# Finding a crystal with a chosen electron affinity among sheets that contain selenium

Among 11 sheets that contain selenium, one with an electron affinity of 5.397 eV is wanted. Results within 0.060 eV count as a match. The electron affinity comes from optB88-vdW calculations in VASP, done for one candidate after another. The crystal structures had been relaxed with PBE+D3(BJ) before these calculations.

Earlier calculations provide the band gap of all candidates. These values are listed below.

| candidate | form | band gap (eV) |
|---|---|---|
| PtSe2 | 2 layers | 0.2 |
| Ta2GaBiSe8 | single layer | 0.4 |
| SnSeS | 5 layers | 0.7 |
| InBiSe3 | 2 layers | 0.5 |
| HfSn2Se6 | 2 layers | 0.2 |
| Bi2Se3 | 2 layers | 0.5 |
| WSe2 | 5 layers | 1.0 |
| WMoTe2Se2 | single layer | 1.3 |
| Mo2SeS3 | 2 layers | 1.0 |
| WMoSe4 | 2 layers | 1.1 |
| Sb2Se3 | 2 layers | 0.3 |

Among sheets that contain selenium, a larger band gap mostly goes with a smaller electron affinity. This is known from earlier results. It helps us choose the next candidate.

First, WMoTe2Se2 is calculated. The result is 3.831 eV. The value lies below the target. A crystal with a smaller band gap is therefore next. This is Ta2GaBiSe8, at 0.4 eV. The result is 5.434 eV. The result lies within the tolerance. This crystal is the answer, found after two runs.